# Searching films that contain tin for a target ionisation energy

The goal is an ionisation energy of 9.7 eV, within 0.2 eV, among 10 films that contain tin. We calculate candidates one by one with HSE06@PBE in GPAW. We relax the crystal structures with PBEsol before these calculations. Previous calculations supply the band gap for all candidates. We list them here.

| candidate | crystal structure | film | band gap (eV) |
|---|---|---|---|
| SnPbSe2(110) | – | 9 Å, Sn at the surface | 1.3 |
| Li2SnN2(10-11) | P-3m1 | 5.0 Å | 2.1 |
| GeSnN2(010) | Ima2 | 3.8 Å | 1.7 |
| Cs2SnF6(11-20) | P-3m1 | 12.6 Å | 7.5 |
| HfSnO4(010) | P2_1/m | 3.5 Å | 4.5 |
| ZnSnO3(001) | C2/m | 17.6 Å | 3.0 |
| Hf3Sn3S10O2(110) | – | 8 Å, O at the surface | 1.7 |
| SnS(010) | Pnma | 8.1 Å | 1.7 |
| SnSiO4(100) | I-4 | 7.9 Å | 4.8 |
| Sn3TeSe3S2(110) | – | 8 Å, Te at the surface | 0.9 |

We choose candidates using a trend from earlier results for films that contain tin: where the band gap is larger, the ionisation energy is mostly higher.

Our first calculation, for HfSnO4(010), yields 9.0 eV.

This is too low, so we move to a crystal with a larger band gap: SnSiO4(100), with 4.8 eV. It gives 9.8 eV.

This crystal matches the target of 9.7 eV, and the search ends.